The share of Si replaced by Ge that gives WSi2 (I4/mmm) a chosen Poisson's ratio

The target is a Poisson's ratio of 0.1751 for WSi2 (I4/mmm), within 0.0020. The setting to vary is share of Si replaced by Ge. Each run uses r2SCAN in the unnamed code. The settings at which a calculation may be performed are restricted to 0, 25, 50, 75 and 100 %.

The first run is at 100 %. It gives 0.1789. The first value was too high. It came from a setting at the end of the range. Every other setting lies on the same side. We try 50 % and get 0.1631.

The target lies between the results at 50 % and 100 %. So the next run is at 75 %, between them. It gives 0.1698. No setting meets the target of 0.1751. The target lies between the results for 75 % and 100 %. These two settings are neighbours. Neither result is within the tolerance. The closest is 100 %, at 0.1789. A straight line between the two results reaches 0.1751 at about 90 %.